### The biaxial strain in its plane at which BiCl3 (single layer) attains a given minimum direct gap

Which biaxial strain in its plane brings the minimum direct gap of BiCl3 (single layer) to 3.349 eV, within 0.010 eV, was established by successive PBE calculations with GPAW 26.7.0. All calculations start from geometries that had been relaxed with PBEsol. Calculations are available only at -2.4, -1.2, 0, +1.2 and +2.4 %, so the search is confined to these settings.

The first calculation, at 0 %, gives 3.428 eV.

To learn how the value responds, a second run at +2.4 % follows the first, too high, result. It gives 3.271 eV.

A linear estimate based on the two most recent runs places the target near +1.2 %, so the next calculation is made at +1.2 %, the closest available setting. It yields 3.353 eV.

This is close enough to the target of 3.349 eV, and the search ended after three runs.